At what biaxial strain in the (11-20) plane does the mean nearest-neighbour distance of MgHCl (P6_3/mmc) reach 2.037 Å, within 0.001 Å? Calculations with r2SCAN in VASP 6.6.1 answer this. Calculations can be done for 0, +0.75, +1.5 and +2.25 % and for no other setting.

We start at 0 % and get 2.023 Å. The result is too low, and stretching a crystal usually moves its atoms apart. So +1.5 % is the next setting. It yields 2.037 Å. The target is 2.037 Å, and this result lies within the tolerance. We stop here.